There are 15 crystals that contain oxygen to choose from. We want one whose refractive index is 2.273, to within 0.020. The refractive index is calculated for each candidate in turn, with the unnamed code at the r2SCAN level. All calculations start from structures relaxed with PBEsol.

Earlier calculations give the band gap of each candidate. The table below lists them.

| candidate | structure | band gap (eV) |
|---|---|---|
| La2O3 | P-3m1 | 4.23 |
| SrTiO3 | I4/mcm | 2.37 |
| MgZnO2 | P-4m2 | 2.51 |
| Ba2ZrPbO6 | I4/m | 2.70 |
| Ba2HfPbO6 | I4/m | 2.78 |
| AlInO3 | P6_3/mmc | 2.99 |
| AlCuO2 | R-3m | 2.26 |
| Zr3TiO8 | I-42m | 3.85 |
| Li3SbO4 | I4/mmm | 2.49 |
| TiSn3O8 | I-42m | 2.51 |
| YScSi2O7 | C2 | 5.34 |
| PbTiO3 | I4/mcm | 1.83 |
| Al2O3 | R-3 | 6.78 |
| Ba2TiPbO6 | Fm-3m | 2.03 |
| Hf3TiO8 | I-42m | 3.83 |

We pick candidates using earlier results for crystals that contain oxygen. In that group, a larger band gap mostly means a lower refractive index.

Candidate 1 is Li3SbO4. It gives 1.939. Since the value is too low, we look for a smaller band gap. PbTiO3 has 1.83 eV. It gives 2.756. From a linear estimate, the target sits at a band gap of about 2.22 eV. AlCuO2 (2.26 eV) is the closest candidate left. We get 2.287. This crystal matches the target within the tolerance. The search is done.